In this section, the strain along [111] under uniaxial stress was sought at which the density of Si3As4 (P-43m) reached 4.26 g/cm³ to within 0.01 g/cm³. The runs were made with r2SCAN in VASP 6.6.1. Only the settings -4.5, -3, -1.5 and 0 % were open to calculation.

Starting at 0 %, the calculation gave 4.22 g/cm³. The value obtained so far was too low. Since stretching a crystal usually lowers its density, the next run used -1.5 %, which gave 4.26 g/cm³. The result was therefore close enough to the target of 4.26 g/cm³, and no further runs were made.